# Search over biaxial strain in the (001) plane for a target density in NbCoAgRh (Pmmm)

We want to know the biaxial strain in the (001) plane at which NbCoAgRh (Pmmm) has a density of 10.363 g/cm³, to within 0.010 g/cm³. The runs below were done with r2SCAN in VASP 6.6.1. Calculations are available only at the following settings: 0, +1, +2 and +3 %.

A first calculation at 0 % yields 10.466 g/cm³. At this point the result is too high. It is known that stretching a crystal usually lowers its density. The search therefore continues with +2 %, and the value becomes 10.271 g/cm³.

The last two runs, joined by a straight line, point to about +1.1 %. The nearest available setting is +1 %. It gives 10.366 g/cm³. This is within the tolerance, so the search stops here.